Target for this search: a density of 8.82 g/cm³ for Mn3Sn (P6_3/mmc), within 0.01 g/cm³, set by choosing the biaxial strain in the (0001) plane. The runs are done with PBEsol in VASP. The available settings are -1, -0.5, 0, +0.5 and +1 %, and runs at settings in between are not possible.

Starting at 0 %, the calculation gives 8.88 g/cm³. Our value at this stage is too high, and stretching a crystal usually lowers its density. The next setting is therefore +1 %, with a result of 8.76 g/cm³.

Using a straight line through the two latest results gives about +0.50 %, and the run at +0.5 %, the nearest setting, gives 8.82 g/cm³. The search is complete after three runs, since the value meets the tolerance.